Calculations with PET-OMat-S+D3(BJ), run in UPET, are used here to find the pressure that brings the volume per atom of HgO (C2/c) to 15.7 Å³ within 0.1 Å³. The search is confined to 0, 1.5, 3, 4.5 and 6 GPa, as these are the only settings at which runs can be made.

The search opens at 0 GPa, with a result of 17.0 Å³. The result so far is too high, and physics points the way: pressure lowers the volume per atom. Moving accordingly to 3 GPa gives 15.8 Å³. Close enough: the search is complete.